The aim is a lattice parameter b of 4.691 Å for Al6CoCu4Ru (P2/m), within 0.002 Å, and the pressure needed for it is determined by calculation (MACE-MPA-0, MACE 0.3.16). For this question, results can be obtained at 0, 1.5, 3, 4.5 and 6 GPa only.

A first run was made at 0 GPa, giving 4.705 Å. With the value so far being too high, the search is moved towards 3 GPa, because pressure usually shortens the lattice parameters. This run gives 4.679 Å. The linear estimate based on the last two runs is about 1.6 GPa. Since 1.5 GPa is the nearest available setting, it was chosen, giving 4.692 Å. The result lies within the tolerance of the target, and no further runs are made. In total, three runs were required.